The aim is to locate the biaxial strain in the (001) plane for which Ti5NiPd2Si8 (Pm) has a strain normal to the plane of 1.58 %, accurate to 0.20 %, and UPET calculations at the PET-OMat-S level serve this purpose. Because runs can be performed only at -2, -1, +1 and +2 %, the discussion that follows is confined to these settings.

At -1 %, the initial calculation yields 0.82 %.

The result so far was too low, and since a crystal that is stretched in a plane usually gets thinner across it, the next run used -2 %, which gave 1.70 %.

This lies within the tolerance, and the search ended there.

Exactly 1.58 % would, by interpolation between the runs, be attained near -1.86 %.